Using VASP 6.6.1 with PBEsol, I searched for the strain along [010] under uniaxial stress at which the density of HfTiN (Cmmm) comes to 9.966 g/cm³, within 0.010 g/cm³. For this check, the available settings are -2.4, -1.2, 0, +1.2 and +2.4 %, so the answer has to come from one of those.

First run at 0 %: 9.844 g/cm³.

The value so far is too low. Since stretching a crystal usually lowers its density, the next run goes to −2.4 %, which gives 9.973 g/cm³. Close enough to the target of 9.966 g/cm³. Done after two runs.